Target for this search: an in-plane stress of 2.613 GPa for CaMgSi2O6 (C2/c), within 0.500 GPa, set by choosing the biaxial strain in the (001) plane. The runs are done with r2SCAN in VASP 6.6.1. For now, the runs are limited to the settings -2, -1, +1 and +2 %.

The search begins at −1 %, which gives −2.676 GPa. At present the value is too low. Physics tells us that more stretching needs more tensile stress, so +2 % comes next. Its result is 4.354 GPa. A straight line through the last two runs reaches the target at about +1.3 %. The nearest available setting is +1 %, which gives 2.307 GPa. Here the result falls within the tolerance around the target 2.613 GPa, and the search ends.